### NaF (rock salt): in-plane stress against biaxial strain in the (001) plane

At which biaxial strain in the (001) plane does the in-plane stress of NaF (rock salt) reach −1.456 GPa, to within 0.300 GPa? Calculations with r2SCAN in VASP 6.6.1 answer this. Runs are possible only at -2, -1, +1 and +2 %.

A first run is made at +1 %. It gives 1.282 GPa. The value so far is too high. Since more stretching needs more tensile stress, the next setting is −2 %, on the side this points to. It gives −3.435 GPa. A straight line through the last two runs reaches the target at about −0.7 %. The nearest available setting, −1 %, gives −1.649 GPa. That is within the tolerance, so the search ends here.